To find out at which biaxial strain in the (0001) plane the volume per atom of Ti3Co3SiGe2 (P-62m) equals 13.450 Å³ to within 0.008 Å³, a series of MACE-MPA-0 calculations was run in MACE. Only the settings -1, -0.5, 0, +0.5 and +1 % were available for the runs.

The search begins at 0 %, where the result is 13.490 Å³. Physics gives a clear hint here: stretching a crystal usually gives it more volume. With the value too high, the next setting to try was -0.5 %, and it produced 13.453 Å³. As this falls within the allowed deviation from 13.450 Å³, the search stopped here, having taken two runs in total.